The aim is to find which of 11 crystals that contain copper has a formation energy of −1.007 eV/atom, within 0.060 eV/atom. The formation energy is calculated for one candidate at a time, with SevenNet-0 in SevenNet.

The table below lists the mean nearest-neighbour distance for each candidate. The values come from earlier calculations.

```
candidate    structure  mean nearest-neighbour distance (Å)
Mn2NiCuBiSb      P-4m2                               2.6207
MgCu3O4           P3m1                               1.9636
SrYCuAgO5         P4mm                               2.1502
CoNiCuRh            C2                               2.4950
GaCuO2        P6_3/mmc                               1.9042
Al8Cu3Ir            C2                               2.5201
In2NiCu2Au        P3m1                               2.6487
CoNiCu4Sn2        Amm2                               2.5869
Zr4Cu4HgGe        Cmmm                               2.6277
Ti2Al3Cu            Cm                               2.6502
BaCuAgO2          C2/c                               2.0596
```

Within crystals that contain copper, earlier results show a trend. Those whose mean nearest-neighbour distance is larger mostly have a formation energy that is higher. This trend guides which candidate is taken next.

1. The search starts with Ti2Al3Cu, which gives −0.386 eV/atom.
2. The result is above the target. The next candidate, CoNiCuRh, has a smaller mean nearest-neighbour distance of 2.4950 Å and gives 0.097 eV/atom.
3. The result for CoNiCuRh runs against the expected trend. Thus the mean nearest-neighbour distance is not the only factor. Since the result lies above the target, a crystal with a smaller mean nearest-neighbour distance is taken next: MgCu3O4, at 1.9636 Å, which gives −0.995 eV/atom.

The result meets the target of −1.007 eV/atom within the tolerance. This crystal is the one sought, and the search ends after three runs.